We searched for the share of P replaced by Sb at which Al3As2P (Imm2) had a band gap of 1.796 eV, allowing a deviation of 0.020 eV. All runs used r2SCAN in VASP. All structures had been relaxed with PBE before we ran the calculations described here. We could only run calculations at 0, 25, 50, 75 and 100 %, so we limited the search to these settings.

As a starting point we chose 25 %. The result was 1.684 eV. That was too low. To learn which way the value changed, we ran a second calculation at 75 %, which gave 1.578 eV. Because the last step went the wrong way, we turned around and tried 0 %. The result was 1.806 eV. That was close enough, and the search ended here. Between the runs, an interpolation gave about 2.0 % as the setting for exactly 1.796 eV.

The table below lists all the runs described above, in the order in which they were made.

| share replaced (%) | band gap (eV) |
|---|---|
| 25 | 1.684 |
| 75 | 1.578 |
| 0 | 1.806 |